For NiSb2O6 (P-31m), the pressure is varied until the mean nearest-neighbour distance comes to 1.997 Å, within 0.001 Å. The calculations use r2SCAN in the unnamed plane-wave code. The available settings are 0, 1.5, 3, 4.5 and 6 GPa, and runs at any other setting are not possible.

Starting at 6 GPa gives 1.993 Å. Pressure usually brings the atoms closer together. With the value too low, 3 GPa is the next setting, and it yields 2.000 Å. From the last two runs, a linear estimate gives roughly 4.3 GPa. The closest setting that can be used is 4.5 GPa. It yields 1.997 Å. That meets the target of 1.997 Å. Search complete.